## Which of the point defects in crystals that contain niobium has the wanted change in volume per atom: work so far

Among 9 point defects in crystals that contain niobium, we want one with a change in volume per atom of -3.7 %, accepting a deviation of up to 0.2 %. The candidates are run one by one with PBE+D3(BJ) in GPAW.

For each candidate, the distance to the site's neighbours is known from previous calculations, as listed below.

| candidate | crystal structure | defect | mean distance to neighbours (Å) |
|---|---|---|---|
| NbTeS | P-6m2 | Bi-doped, cell of 24 atoms | 2.917 |
| NbMoSe3S | P3m1 | 25% Ta | 2.522 |
| ScNbSe2S2 | P3m1 | I-doped, cell of 24 atoms | 2.858 |
| NbSnS4 | P-3m1 | Al-doped, cell of 24 atoms | 2.414 |
| NbW2MoS8 | P-6m2 | As-doped, cell of 36 atoms | 2.552 |
| NbMo3Se8 | Imm2 | Bi-doped, cell of 24 atoms | 2.778 |
| NbWTe2Se2 | P-6m2 | In-doped, cell of 24 atoms | 2.922 |
| Nb2TeSe3 | P3m1 | 16.7% Sb, +1% biaxial strain in the (0001) plane | 2.901 |
| TaNbSeS3 | P3m1 | Al-doped, cell of 24 atoms | 2.471 |

A useful guide comes from earlier results for point defects in crystals that contain niobium: where the distance to the site's neighbours is larger, the change in volume per atom is mostly larger as well.

The first candidate is As-doped NbW2MoS8, and its change in volume per atom comes out as 0.0 %. Too high. We therefore moved to a smaller distance to the site's neighbours and took Al-doped NbSnS4, with 2.414 Å. It yields -3.6 %. This crystal meets the target within the tolerance, so no further candidates were needed after two runs.